**Finding the strain along [0001] under uniaxial stress that gives Co3Pd (P-3m1) a target transverse strain**

For Co3Pd (P-3m1), the strain along [0001] under uniaxial stress is varied until the transverse strain reaches -0.4 % within 0.1 %. All runs use PBEsol in VASP. The set of permitted settings is limited to -3, -1.5, +1.5 and +3 %.

The first run, at -1.5 %, gives 0.4 %.

The result is too high, and because a crystal that is stretched in one direction usually shrinks across it, the search moves to +3 %. This run gives -0.7 %.

Drawing a straight line through the last two results puts the target near +1.8 %. The next run uses +1.5 % and gives -0.4 %.

With this result inside the tolerance, the workflow finishes after three runs.